Finding the pressure that gives Nb (bcc) a chosen Fermi velocity

For Nb (bcc), the Fermi velocity should reach 5.92 ×10⁵ m/s, within 0.02 ×10⁵ m/s. The task is to find the pressure at which this happens. Each run is a PBE calculation in GPAW 26.7.0. Results can be computed for 0, 4, 8 and 16 GPa, but not for any other setting.

I started at 0 GPa. This gives 5.51 ×10⁵ m/s.

The first result, taken at the outermost setting, was under the target. The search can only move one way from there, so 4 GPa followed, giving 5.63 ×10⁵ m/s.

The last two runs define a straight line. This line reaches the target at roughly 13.7 GPa. The run at the nearest setting, 16 GPa, gives 5.93 ×10⁵ m/s.

The search ends here. The setting 16 GPa gives 5.93 ×10⁵ m/s, which meets the target.